Our goal is a crystal with a linear thermal expansion coefficient at 300 K of 10.3 ×10⁻⁶/K, within 0.7 ×10⁻⁶/K, among 16 crystals of three elements. With PBEsol in Quantum ESPRESSO, we calculate one candidate at a time until we find one.

From earlier calculations we know the Debye temperature of each candidate, and these values are collected in the table that follows.

```
candidate          elastic Debye temperature (K)
InAlN2 (R3m)                               524.4
SrAg2Ge2 (I4/mmm)                          273.4
Ba2NCl (R-3m)                              225.3
La2SeS (P4/mmm)                            281.9
Al2CuAu (P2/m)                             268.5
ZrGeO4 (I4_1/a)                            593.6
K4HCl3 (Pm-3m)                             251.3
GaAlN2 (P4/mmm)                            890.3
Sc3AlN4 (Imm2)                             649.6
BaWO4 (I4_1/a)                             259.4
Sc2GaN3 (P-3m1)                            714.0
ScHfN2 (P4/mmm)                            664.2
Ba3PbF8 (Pm-3m)                            263.2
BPO4 (I-4)                                 689.8
Ta2VB6 (R-3m)                              749.8
InB3P4 (I-42m)                             661.9
```

We can guide the search with a trend seen in earlier results for crystals of three elements: where the Debye temperature is higher, the linear thermal expansion coefficient at 300 K is mostly smaller.

Our first choice is InAlN2. Its linear thermal expansion coefficient at 300 K is 3.9 ×10⁻⁶/K. Too low. A crystal with a lower Debye temperature should bring us closer, so we try La2SeS with 281.9 K, which gives 10.5 ×10⁻⁶/K. The search among the crystals is complete, since this one meets the target of 10.3 ×10⁻⁶/K.